Which of 9 crystals of space group P4/mmm had an effective electron mass of 0.37 mₑ, within 0.02 mₑ? To find out, we calculated the effective electron mass of one candidate at a time, using WC in FLEUR. As a first step, done beforehand, the crystal structures had been relaxed with PBEsol. The following table shows the band gap for each candidate, taken from earlier calculations.

```
candidate   band gap (eV)
SrHfAl2O6           2.162
CaZr2SnO6           2.634
ScTlF4              4.449
CsNaPb2Br6          1.468
CsNaPb2Cl6          1.870
SrZrAl2O6           1.742
YScAl2N4            0.388
ScAlN2              0.615
Ba2TeS              1.588
```

We used a trend seen in earlier results for crystals of space group P4/mmm: those with a larger band gap mostly had a larger effective electron mass. This guided which candidate we picked. The search started with ScAlN2. The calculation gave 0.21 mₑ. We were below the target. Following the rule of thumb, we tried Ba2TeS, whose band gap of 1.588 eV is larger. The result was 0.36 mₑ. This was the crystal we had been looking for, so the search stopped here.